## Crystals of space group R-3 that contain oxygen: picking a crystal with the desired minimum direct gap

The question is which of these 11 crystals of space group R-3 that contain oxygen has a minimum direct gap of 6.98 eV, within 0.10 eV. The minimum direct gap is calculated with G0W0@PBE in VASP, one candidate at a time. The crystal structures were relaxed with PBEsol beforehand, and these calculations use those geometries. The table below gives the known mean atomic mass of each candidate.

```
candidate,mean atomic mass (u)
CaPbC2O6,36.7
Li2VSbO6,28.3
NaNbO3,32.8
LiNbO3,29.6
AlGaO3,28.9
BaTiB2O6,30.3
ScAlO3,24.0
ScInO3,41.6
Li2TaNbO6,38.4
CuBiC2O6,39.3
CaCdC2O6,27.3
```

The choice follows a trend seen in earlier results for crystals of space group R-3 that contain oxygen: those with a higher mean atomic mass mostly have a smaller minimum direct gap. The search begins with AlGaO3, which gives 6.47 eV. The last result lies below the target. Going to a lower mean atomic mass, the choice is Li2VSbO6 with 28.3 u, giving 3.22 eV. Against the rule of thumb, Li2VSbO6 took the value further from the target. Clearly the mean atomic mass does not decide everything, and the search continues. Since the value falls short, a candidate with a lower mean atomic mass comes next. That is ScAlO3 (24.0 u), which gives 7.10 eV. Too high. The next candidate is CaCdC2O6, whose mean atomic mass is higher at 27.3 u, and it gives 6.92 eV. That result is within the tolerance of the target, so this is the crystal the search was after.